For ScInW2O8 (P-3m1), the pressure giving a band gap of 3.57 eV within 0.07 eV is located with HSE06 calculations in the unnamed plane-wave code. Prior to these calculations, the structures had been relaxed with r2SCAN. Only 0, 2, 4, 6 and 8 GPa are supported as settings for new runs.

The calculation at 8 GPa yields 3.06 eV.

With the end of the range already tried and found too low, the remaining settings all lay on one side. Of these, 4 GPa was chosen next. It gave 3.57 eV.

This result lies within the tolerance of the target value, so no further runs were made.